Using PET-MAD-S 1.6+D3(BJ) in UPET 0.3.1, we determine the biaxial strain in the (001) plane at which Mg2SO (P4/mmm) attains a mean nearest-neighbour distance of 2.3527 Å, to within 0.0010 Å. We compute this quantity only at -1, -0.5, 0, +0.5 and +1 %.

We start at 0 % and obtain 2.3642 Å. This is too high, and a single run does not show which way to go, so we add a second run at −1 %, which gives 2.3765 Å. A linear estimate from the last two runs puts the target near +0.93 %, so we run at +1 %, the closest available setting, and obtain 2.3524 Å. The result meets the tolerance, and no further runs are needed.